For Li5NCl2 (R-3m) I wanted the pressure at which the lattice parameter c reaches 27.6773 Å, within 0.1000 Å. I searched for it with PBEsol calculations in VASP. The settings are limited to 0, 3, 6 and 12 GPa, so any run has to use one of them.

I started at 12 GPa, which gave 26.0858 Å. The current value is too low. Pressure usually shortens the lattice parameters, so I chose 6 GPa as the next setting. It gave 27.0087 Å. A linear estimate from the last two runs points to about 1.7 GPa. I used 3 GPa, the closest available setting, and it gave 27.6074 Å. Since this lies within the tolerance, no further runs were needed. The search took three runs in total.